For NbWO5 (I4mm), we searched for the pressure yielding a lattice parameter a of 5.264 Å within 0.001 Å, with each run calculated at the PBE level in CP2K. Runs can be carried out only at 0, 1.5, 3, 4.5 and 6 GPa, with no intermediate settings.

The search starts at 1.5 GPa with a result of 5.269 Å. So far the value is too high. It is known that pressure usually shortens the lattice parameters, and the search therefore continues with 4.5 GPa, for which we obtain 5.259 Å. According to a linear estimate from the last two runs, the target is reached at about 3.0 GPa. At 3 GPa, the closest available setting, we find 5.264 Å. The result lies close enough to 5.264 Å to fall within the tolerance, and no further runs are needed.